**Searching crystals of space group I4/mmm for a target formation energy**

Calculations with r2SCAN in the unnamed code are run on one candidate at a time to find which of 12 crystals of space group I4/mmm has a formation energy of −0.5588 eV/atom, within 0.1000 eV/atom. Values of the volume per atom for all candidates, taken from earlier calculations, appear in the following table.

```
candidate,volume per atom (Å³)
Nb2Mo,17.1
Sc2CuO4,10.6
InAu2,19.4
La2CuO4,14.4
Al4CuMo,17.5
Y2CuO4,12.3
ThAu2Si2,19.2
YC2,13.9
Lu2CuO4,11.7
Ce2CuO4,13.4
Ti2Mo,16.4
NbNi2Si2,12.8
```

The choice of candidates followed a trend seen in earlier results for crystals of space group I4/mmm, where a larger volume per atom mostly comes with a higher formation energy.

The search starts with InAu2, whose formation energy comes out at −0.1796 eV/atom.

Being above the target, this calls for a smaller volume per atom. The next candidate is therefore ThAu2Si2, whose volume per atom of 19.2 Å³ leads to −0.5783 eV/atom.

That result matches the target of −0.5588 eV/atom, so this crystal is the one that was sought.